### Finding the biaxial strain in the (0001) plane that gives Se (P3_121) a set minimum direct gap

Target: a minimum direct gap of 0.591 eV for Se (P3_121), within 0.020 eV. Calculations with PBE+D3(BJ)+SOC in VASP search over biaxial strain in the (0001) plane. Structures were relaxed beforehand with PBE+D3(BJ). Runs can be made at -1.2, 0, +1.2 and +2.4 % and at no other settings.

The search starts at 0 % and gets 0.351 eV. The value falls short of the target, and the right direction is not yet clear. At +2.4 %, the result is 0.600 eV. That is close enough to 0.591 eV, within tolerance, so no further run is made.